## Matching a target Young's modulus within crystals of space group Pm-3m

Which of these 11 crystals of space group Pm-3m has a Young's modulus of 129.9 GPa, within 6.0 GPa? I calculate the Young's modulus one candidate at a time, with PBEsol in VASP. Each candidate's mean nearest-neighbour distance, taken from earlier calculations, is shown below.

```
candidate  mean nearest-neighbour distance (Å)
Zr3HfC4                                   2.33
CsRb3Cl4                                  3.33
Rb3KF4                                    2.77
BaMg3O4                                   2.38
KNa3Cl4                                   2.91
Rb3KCl4                                   3.24
Zn3CuO4                                   2.13
Ba4SeS3                                   3.19
La3YAs4                                   3.01
Rb3KBr4                                   3.39
Y3AlP4                                    2.76
```

Previous results for crystals of space group Pm-3m link mean nearest-neighbour distance and Young's modulus. Those with a larger mean nearest-neighbour distance mostly have a lower Young's modulus, and I choose on that basis.

I start with La3YAs4. Its Young's modulus comes out at 109.4 GPa.

Too low a result was obtained, and the next candidate, KNa3Cl4, was picked for its smaller mean nearest-neighbour distance of 2.91 Å. Its result is 33.3 GPa.

KNa3Cl4 went the wrong way, contrary to the rule of thumb. The mean nearest-neighbour distance does not decide everything. The search goes on. Since the value is too low, we look for a smaller mean nearest-neighbour distance. BaMg3O4 has 2.38 Å. It gives 157.3 GPa.

Too high. Moving to a larger mean nearest-neighbour distance, the next choice is Y3AlP4 (2.76 Å), which yields 132.1 GPa.

That matches 129.9 GPa, so the search ends here.